## Matching a required elastic constant C12 within crystals of space group P-3m1 that contain nitrogen

This entry searches 10 crystals of space group P-3m1 that contain nitrogen for an elastic constant C12 of 123.88 GPa within 2.00 GPa, calculating one candidate at a time by PBEsol in the unnamed plane-wave code.

The following table collects the mean nearest-neighbour distances of the candidates, taken from earlier calculations.

| candidate | mean nearest-neighbour distance (Å) |
|---|---|
| HfTi2C2N | 2.16 |
| Ga2InN3 | 2.16 |
| Nb2N3 | 1.85 |
| ScAlInN3 | 2.17 |
| Hf2CN4 | 1.71 |
| Ti2TaC2N | 2.15 |
| Sc2InN3 | 2.25 |
| ZrHf2C2N | 2.28 |
| HfNb2CN2 | 2.20 |
| Al2InN3 | 2.10 |

In earlier results for crystals of space group P-3m1 that contain nitrogen, crystals with a larger mean nearest-neighbour distance mostly had a lower elastic constant C12. I rely on this when picking the next candidate.

The first candidate is ScAlInN3, and its elastic constant C12 comes out as 130.33 GPa. The value exceeds the target. Next comes HfNb2CN2, with a larger mean nearest-neighbour distance of 2.20 Å, and it gives 152.53 GPa. With HfNb2CN2 the value moved the wrong way, which shows that mean nearest-neighbour distance is not the only factor. I carry on. Since the result lies above the target, I choose a candidate with a larger mean nearest-neighbour distance. It is ZrHf2C2N (2.28 Å), and the result is 124.61 GPa. So this is the crystal the search was meant to find.